Screening crystals that contain copper for a target maximum zone-centre phonon frequency without LO shift

Target: a maximum zone-centre phonon frequency without LO shift of 170.96 cm⁻¹, within 20.00 cm⁻¹. Candidates: 12 crystals that contain copper. Method: vdW-DF-cx in SIESTA 5.4.2, one candidate at a time. The table lists the mean atomic mass of each candidate. These values are already known.

| candidate | mean atomic mass (u) |
|---|---|
| Al3CuP2Te2 (P-4m2) | 57.7 |
| CuIr (WC type) | 127.9 |
| CuBSe2 (I-42d) | 58.1 |
| InCuSe2 (P3m1) | 84.1 |
| InCuAgRh (Pmmm) | 97.3 |
| Cu2AsF (P-4m2) | 55.3 |
| ScGaCu2O4 (P-3m1) | 38.2 |
| InCuAgRu (Pmmm) | 96.8 |
| Zn2NiCu (Pmmm) | 63.2 |
| CuAuIBr (Pmm2) | 116.8 |
| Li2CuP (Heusler) | 27.1 |
| CuAgBr2 (P-4m2) | 82.8 |

The choice follows a trend seen in earlier results for crystals that contain copper. When the mean atomic mass is higher, the maximum zone-centre phonon frequency without LO shift is mostly lower. The search begins with Li2CuP, which gives 445.03 cm⁻¹. This is too high. So a crystal with a higher mean atomic mass is next: CuAgBr2, with 82.8 u. It gives 164.05 cm⁻¹. This is the one that was looked for. The search stops after two runs.